Here the question is which of 17 crystals that contain zinc reaches a shear modulus of 69.56 GPa, within 2.00 GPa. The candidates are calculated with MACE-MPA-0 in MACE 0.3.16, one at a time. Each candidate's formation energy has been calculated before, and the values are summarised below.

| candidate | structure | formation energy (eV/atom) |
|---|---|---|
| Zn5CdTeS5 | P3m1 | -0.6811 |
| Mg2ZnCdAgAu | P3m1 | -0.2227 |
| Li6ZnCl8 | Fm-3m | -1.7723 |
| ZnGeO3 | R-3 | -1.7022 |
| ZnCd2N2 | I4/mmm | 0.4219 |
| ZnSnTeC | R3m | 0.4359 |
| ZnSnBi2O6 | R3 | -1.5165 |
| Ca4ZnO5 | I4/m | -2.7309 |
| Zn4Al7Ga | R3m | 0.0560 |
| SrHfZnCd3Sb4 | Pm | -0.2388 |
| CaZn3O4 | P3m1 | -1.8504 |
| MgSc4ZnO8 | F-43m | -3.2426 |
| MgZn2SnO4 | Pm | -1.6917 |
| MgTiZnSnO6 | R3 | -2.3695 |
| MgZn2CdTe4 | P-4m2 | -0.5822 |
| ZnS | P6_3mc | -0.8164 |
| Mg5ZnTeSe3S2 | Pm | -1.1200 |

For crystals that contain zinc, a higher formation energy has mostly gone together with a lower shear modulus in earlier results. We use this to decide which candidate to try.

The first candidate is ZnCd2N2, with a shear modulus of 25.14 GPa.

That is too low, so the next candidate should have a lower formation energy: MgTiZnSnO6, at -2.3695 eV/atom. It gives 53.71 GPa.

As the value falls short of the target, a crystal with a lower formation energy is chosen next. This is MgSc4ZnO8, at -3.2426 eV/atom, and the result is 70.24 GPa.

This matches the target within the tolerance, so this crystal is the one we were looking for.